Screening crystals that contain niobium for a target minimum direct gap

Among 12 crystals that contain niobium, we look for a minimum direct gap of 3.560 eV, within 0.100 eV, and run WC in GPAW 26.7.0 on one candidate at a time. A relaxation with PBE precedes these calculations and fixes the structures.

The table lists the mean atomic mass of each candidate, which is already known.

| candidate | mean atomic mass (u) |
|---|---|
| Li2TaNbSe6 (R3) | 76.16 |
| Li2NbSbO6 (R3) | 32.45 |
| Nb2PbO6 (R3) | 54.33 |
| Li2NbSbO6 (R-3) | 32.45 |
| Y3NbO7 (Cmmm) | 42.87 |
| NaNbO3 (R3c) | 32.78 |
| CsLiNb2O6 (R3) | 42.17 |
| Rb3NbO8 (I-42m) | 39.78 |
| LiNbO3 (R3c) | 29.57 |
| NbAlO4 (P-4m2) | 30.65 |
| Li2NbBiO6 (R-3) | 41.18 |
| NbGaC2 (P6_3mc) | 46.66 |

Earlier work on crystals that contain niobium shows the minimum direct gap mostly falling as the mean atomic mass rises, so candidates with a higher mean atomic mass are expected to have a smaller minimum direct gap.

Our first calculation, on Li2NbSbO6 (R3), returns 2.930 eV. Too low. The next candidate, LiNbO3, has a lower mean atomic mass (29.57 u) and yields 3.518 eV. That matches the target of 3.560 eV, and the search stops after two runs.